Sn2TeSe (single layer): finding the biaxial strain in its plane that gives the wanted band gap

Here we look for a biaxial strain in its plane that brings the band gap of Sn2TeSe (single layer) to 0.4 eV. The tolerance is 0.1 eV. The runs use G0W0@r2SCAN in VASP 6.6.1. The structures used here come from an earlier relaxation with HSE06. The calculations can be done at -2.4, -1.2, 0 and +2.4 %. No other settings are available.

At +2.4 %, the first run gives 1.3 eV. Since the first setting was at the end of the list and gave a value that is too high, the remaining settings all lie on one side. We take -1.2 %. The result is 0.7 eV. Draw a straight line through the last two results. It hits the target near -3.0 %. We run at -2.4 %, the closest setting we have, and get 0.4 eV. That is within the tolerance, so the search stops here.